**The density of BaSe (rock salt) as a function of share of Ba replaced by Pb**

For BaSe (rock salt), which share of Ba replaced by Pb brings the density to 7.330 g/cm³, give or take 0.200 g/cm³? We find out by running PET-OMAD-S in UPET 0.3.1. Only the settings 0, 25, 50, 75 and 100 % can actually be computed here.

At 25 %, the first result is 5.758 g/cm³. Too low so far. A second run at 75 %, to learn the direction, gives 7.364 g/cm³. That meets the target, so we stop after two runs.